Which of the films with (001) faces meets a set work function

Which of 10 films with (001) faces has a work function of 4.41 eV, within 0.02 eV? We calculate the work function one candidate at a time with WC in SIESTA 5.4.2.

Below, each candidate is listed with its mean nearest-neighbour distance from earlier calculations.

| candidate | crystal structure | film | mean nearest-neighbour distance (Å) |
|---|---|---|---|
| NiCu3Pt(001) | – | 13 Å, Ni at the surface | 2.4614 |
| NiCu(001) | P4/nmm | 7.0 Å | 2.4482 |
| CrO2(001) | P4_2/mnm | 7.2 Å | 1.7775 |
| SnAs(001) | rock salt | 8.6 Å | 2.8319 |
| TiAl2(001) | I4_1/amd | 12.1 Å | 2.7224 |
| ZrHfAg(001) | – | 12 Å, Hf at the surface | 2.9491 |
| W3Mo2Si10(001) | Fmmm | 11.3 Å | 2.5463 |
| Mg3Ni2O5(001) | – | 10 Å, Ni at the surface | 2.0731 |
| PdSi(001) | Pnma | 6.2 Å | 2.4287 |
| NiGe(001) | Pnma | 8.5 Å | 2.3473 |

For films with (001) faces, earlier results mostly pair a larger mean nearest-neighbour distance with a smaller work function. Candidates are picked with this in mind. Starting from ZrHfAg(001), the calculated work function is 3.39 eV. Since the result falls short, the next pick has a smaller mean nearest-neighbour distance: NiGe(001) at 2.3473 Å, yielding 4.40 eV. The search is therefore over: this crystal meets 4.41 eV.